## AgMo5 (P2/m): finding the strain along [001] under uniaxial stress that gives the wanted volume per atom

At what strain along [001] under uniaxial stress does the volume per atom of AgMo5 (P2/m) reach 16.03 Å³, within 0.01 Å³? We answer this with MACE-MPA-0 calculations in MACE 0.3.16. The calculations can be done at -2, -1, 0, +1 and +2 %. No other settings are available.

The first try is at 0 %, and it gives 16.05 Å³. The last value was too high. Since stretching a crystal usually gives it more volume, the right move is toward −2 %. The result there is 15.96 Å³. The results at −2 % and 0 % fall on either side of the target. We try −1 %, which lies between them, and get 16.00 Å³. So no setting hits the target. The target, 16.03 Å³, falls between the results for −1 % and 0 %, two neighbouring settings, but both miss by more than the tolerance. The best we have is 0 %, which gives 16.05 Å³. A straight line between the two results would reach the target near −0.4 %.